Here I looked for the biaxial strain in the (001) plane that gives TiO2 (C2/m) a strain normal to the plane of -2.01 %, allowing a deviation of 0.20 %. All runs used LDA in Quantum ESPRESSO. Since the calculations can only be done at -3, -1.5, +1.5 and +3 %, the question really comes down to which of these settings gets closest.

I started at +1.5 %, which gives -1.06 %. The current result is too high, and a crystal that is stretched in a plane usually gets thinner across it. Putting those two together, the next setting to try was +3 %. It gave -2.03 %. This is close enough to the target of -2.01 %, and the search ends after two runs.